I wanted to find the pressure at which the volume per atom of ZrAg (P4/nmm) reaches 18.505 Å³, within 0.070 Å³, using r2SCAN calculations in the unnamed code. Calculations can be carried out at 0, 3, 6, 9 and 12 GPa and at no other setting.

At 0 GPa, the first result was 20.000 Å³. The last value was too high. Because pressure lowers the volume per atom, I chose 3 GPa for the next run, and it gave 19.512 Å³. The linear estimate from the two latest runs is 9.2 GPa. Taking the nearest setting, 9 GPa, I obtained 18.698 Å³. The value moved the right way, but not enough. The next run, at 12 GPa, gave 18.350 Å³. This search stops without a setting that meets the tolerance. The target of 18.505 Å³ falls between the results of the adjacent settings 9 GPa and 12 GPa, and neither is close enough. The best available is 12 GPa, which gave 18.350 Å³. A linear estimate between them places the target at about 10.7 GPa.